# Choice of a crystal among crystals of three elements by formation energy

A formation energy of -0.42 eV/atom, within 0.09 eV/atom, is the target for a search among 12 crystals of three elements. The calculations use vdW-DF-C09 in SIESTA, one candidate after another. The table lists the known mean atomic mass of every candidate.

```
candidate     structure  mean atomic mass (u)
Mg4CdS5           I-4m2                  37.0
Si3Ge3N8             Pm                  29.6
HfTi3N4            Cmmm                  47.3
ZrHfB2           P4/mmm                  72.8
BaAg2S2           P-3m1                  83.4
Ga2InCu          P4/mmm                  79.5
Ga2TeSe          P6_3mc                  86.5
NbAgP2             R-3m                  65.7
InCuAg2          P4/mmm                  98.5
TiNF       half-Heusler                  27.0
MgZn5O6            P3m1                  37.3
MnGa2Hg2           Fmmm                 119.1
```

Earlier results for crystals of three elements show that those with a higher mean atomic mass mostly have a higher formation energy. This guides the choice among the candidates. Starting with Si3Ge3N8, the result is -0.79 eV/atom. Since the value lies below the target, MgZn5O6 is chosen next for its higher mean atomic mass of 37.3 u. It yields -1.85 eV/atom. For MgZn5O6, the result moved the wrong way. The mean atomic mass is therefore not the only guide. Since the value lies below the target, BaAg2S2 is chosen next for its higher mean atomic mass of 83.4 u. It yields -1.11 eV/atom. The value is too low. With a higher mean atomic mass of 98.5 u, InCuAg2 is next and gives 0.05 eV/atom. A linear estimate from the last two results points to a mean atomic mass of about 92.4 u. The closest remaining candidate is Ga2TeSe, at 86.5 u, which gives -0.42 eV/atom. The result lies within the tolerance, so this crystal is the one sought. The search took five runs.